# Solution sheet: pressure and the volume per atom of Si2Ge5Sn (R3m)

Goal: the pressure where Si2Ge5Sn (R3m)'s volume per atom comes to 23.71 Å³, within 0.07 Å³. Calculations are done with GFN1-xTB in tblite. The choice of setting is limited to 0, 1.5, 3 and 4.5 GPa.

The calculation at 0 GPa comes first. It gives 24.62 Å³. So far the value is too high. Since pressure lowers the volume per atom, we move to 3 GPa. The result is 23.68 Å³. The value lies within the tolerance, so we stop. Between the runs, the value would be exactly 23.71 Å³ at about 2.90 GPa.